Search over pressure for a target lattice parameter a in HfTiPb2O6 (P4/mmm)

This search looks for the pressure at which HfTiPb2O6 (P4/mmm) has a lattice parameter a of 4.0357 Å, within 0.0030 Å. Each run uses WC in SIESTA. Runs are available only at 0, 2, 4 and 8 GPa.

The search starts at 0 GPa. The result is 4.0481 Å. So far the result is too high. Because pressure usually shortens the lattice parameters, the search moved to 4 GPa. That run gave 4.0199 Å. From a straight line through the last two runs, the target lies at about 1.8 GPa. At 2 GPa, the nearest setting, the result is 4.0337 Å. The search finished after three runs. The last result is within the tolerance.